To find the isotropic strain that brings the energy above the undeformed crystal of CsSnI3 (cubic perovskite) to 3.6 meV/atom (tolerance 0.9 meV/atom), we ran a series of PBEsol calculations in the unnamed code. Only the settings +0.6, +1.2, +1.8, +2.4 and +3 % are accessible in the present set of runs.

We started at +1.8 %, which gives 7.1 meV/atom. At this stage the result was too high. It is known that the energy rises as the crystal is deformed further, so +1.2 % was chosen next, giving 3.2 meV/atom. The result agrees with the target of 3.6 meV/atom within the tolerance, so the search stopped here.